The pressure is sought at which SeS2 (C2) has a lattice parameter b of 4.0076 Å, to within 0.0200 Å. The lattice parameter b is calculated with PBE+D3(BJ) using the unnamed plane-wave code. Runs can be performed at 0, 1, 2 and 4 GPa, and at no other setting.

The first run, at 0 GPa, gives 4.2878 Å.

It is known that pressure usually shortens the lattice parameters. As the value was too high, the search moved to 1 GPa, and the result was 4.1263 Å.

Linear estimation from the last two runs places the target near 1.7 GPa. The closest available setting, 2 GPa, gives 4.0111 Å.

This is within the tolerance, and the search was stopped after three runs.